# Screening of crystals of two elements by basal-plane product of resistivity and mean free path

The task is to find which of 11 crystals of two elements has a basal-plane product of resistivity and mean free path of 12.469 ×10⁻¹⁶ Ω m², within 0.800 ×10⁻¹⁶ Ω m². The basal-plane product of resistivity and mean free path is calculated for one candidate at a time with PBE+D3(BJ) in VASP.

Earlier calculations provide the volume per atom for every candidate, as given in the following table.

```
candidate,volume per atom (Å³)
TiTe2 (CdI2 type),25.12
InAs (P4/nmm),23.37
InSb (P4/nmm),27.58
LaI2 (I4/mmm),34.73
AlIn (P4/mmm),21.14
VS2 (CdI2 type),15.96
FeS (P4/nmm),15.43
TaS2 (CdI2 type),18.54
NbTe2 (P6_3/mmc),24.89
InBi (P4/nmm),29.49
InP (P4/nmm),21.36
```

The choice is guided by a trend seen in earlier results for crystals of two elements: where the volume per atom is larger, the basal-plane product of resistivity and mean free path is mostly larger as well.

1. The first calculation, for InBi, yielded 25.746 ×10⁻¹⁶ Ω m².
2. The value lies above the target. The next calculation was for InP, which has a smaller volume per atom (21.36 Å³), and the result was 29.606 ×10⁻¹⁶ Ω m².
3. The rule of thumb did not hold for InP, whose result lies further from the target. The volume per atom alone is not decisive, so the search proceeds. As the value is too high, the search moved to a smaller volume per atom, choosing FeS (15.43 Å³). The calculation gave 12.941 ×10⁻¹⁶ Ω m².

The result matches the target of 12.469 ×10⁻¹⁶ Ω m², so this is the crystal that was looked for. The search took three runs.